I want to find the biaxial strain in the (001) plane at which CoRu (Pm) has a maximum atomic spin moment of 1.51 μB, within 0.01 μB. For this, I run PBEsol calculations in the unnamed code. My calculations are restricted to the settings -0.75, 0, +0.75 and +1.5 %, so I cannot evaluate any value in between.

At 0 %, the first calculation yields 1.44 μB. The result falls short of the target. To see which way to move, I make a second run at +1.5 %, which gives 1.51 μB. That meets the target of 1.51 μB within the tolerance, and the search ends after two runs.